# Search of crystals of space group R3m that contain oxygen for a set value of mean nearest-neighbour distance

A mean nearest-neighbour distance of 1.969 Å, to within 0.007 Å, is sought among 11 crystals of space group R3m that contain oxygen. Each candidate in turn is calculated with PBE in VASP 6.6.1. The mean atomic mass of each candidate is already known and is listed below.

```
candidate   mean atomic mass (u)
ZrRuSnPbO6                  61.4
BaTiO2                      54.3
CrInFeO4                    41.0
CaTiO3                      27.2
LuCrFeO4                    49.5
HfPbO3                      86.7
CoPdSeO                     65.1
BaSrZr2O6                   50.3
Fe3AsO7                     32.2
ZnAlInO4                    38.7
MgAlGaO4                    26.4
```

Previous work on crystals of space group R3m that contain oxygen shows that a higher mean atomic mass usually goes with a larger mean nearest-neighbour distance. Within crystals of space group R3m that contain oxygen, this serves as a guide when choosing which candidate to calculate.

1. For CoPdSeO, the first candidate, the mean nearest-neighbour distance comes out at 2.080 Å.
2. The value is too high. A crystal with a lower mean atomic mass is taken next, LuCrFeO4 (49.5 u), and gives 2.016 Å.
3. The last two results, taken on a straight line, point to a mean atomic mass of about 38.0 u. Of those still untried, ZnAlInO4 (38.7 u) lies closest, and it gives 1.969 Å.

Being within the tolerance, this crystal satisfies the search, and no further candidates are examined.